Among 8 crystals that contain gallium, one with a c-axis lattice thermal conductivity at 300 K within 1 W/(m K) of 110 W/(m K) is sought. Calculations with PET-OMat-S in UPET are run for one candidate at a time. Known values of mean atomic mass for all candidates are listed here.

| candidate | structure | mean atomic mass (u) |
|---|---|---|
| Ga3InSb2As2 | P3m1 | 89.7 |
| Ga5In3Sb8 | I-4m2 | 104.2 |
| AlGa2As2P | I-4m2 | 57.9 |
| AlGa7N8 | P3m1 | 39.2 |
| Al2Ga2AsP3 | P3m1 | 45.2 |
| Ga3InAs2P2 | P3m1 | 67.0 |
| AlGa2InAs4 | I-42m | 72.6 |
| GaBAs2 | R3m | 57.6 |

Earlier results for crystals that contain gallium show that those with a higher mean atomic mass mostly have a lower c-axis lattice thermal conductivity at 300 K. This guides the choice of candidates.

1. For Al2Ga2AsP3, the first candidate, the result is 35 W/(m K).
2. With the result too low, AlGa7N8 follows, having a lower mean atomic mass of 39.2 u. It gives 110 W/(m K).

This is the crystal that was looked for, so the search ends here.